### Screening crystals of three elements by minimum direct gap

The task is to find which of 13 crystals of three elements comes to a minimum direct gap of 0.67 eV, allowing 0.09 eV. The candidates are calculated with LDA in CP2K, one at a time. For the relaxation of the crystal structures, rVV10 was used, a different method from the one behind these values. The mean atomic mass of each candidate is already known and is listed in the table below.

```
candidate  structure  mean atomic mass (u)
AlB2P3          Amm2                  23.6
NiPS3           C2/m                  37.2
B6SbN5           R32                  21.4
In2Ge2O5       P-3m1                  50.5
H9C11O           P-1                   7.5
AlBN2           Amm2                  16.5
GeSn3O4           Cm                  61.6
CdSn3O4         P4mm                  66.6
H3CF          P2_1/c                   6.8
AlB3N4          C2/m                  14.4
Ga2Ge2O5       P-3m1                  40.5
SnPb5O6           Pm                 104.2
B6AsN5           R32                  17.5
```

Among crystals of three elements, the minimum direct gap has mostly been found to decrease as the mean atomic mass becomes higher in earlier results, so this helped decide which candidate to try next.

The first calculation is for In2Ge2O5 and gives 0.29 eV. This is too low, so the next candidate has a lower mean atomic mass: Ga2Ge2O5, with 40.5 u. It gives 0.75 eV. This matches the target of 0.67 eV within the tolerance, so the search among the crystals ends here.